# Finding the share of N replaced by C that gives BN (P-6m2) a prescribed lattice parameter c

The lattice parameter c of BN (P-6m2) is to be brought to 6.4916 Å, with a tolerance of 0.0008 Å, by varying the share of N replaced by C. All values are obtained from r2SCAN+rVV10 calculations in the unnamed plane-wave code. Calculations can be carried out at the following settings only: 0, 3.12, 5.56 and 12.5 %.

A starting value of 6.4974 Å is obtained at 5.56 %. This is too high, and from a single run the direction of the next step cannot be known. A second run is therefore made at 3.12 %, giving 6.4987 Å.

As the last step led away from the target, the next run is placed on the other side, at 12.5 %, giving 6.4915 Å. The required value, 6.4916 Å, is reproduced within the tolerance, and the search is concluded. Interpolation between the calculated points places exactly 6.4916 Å at roughly 12.38 %.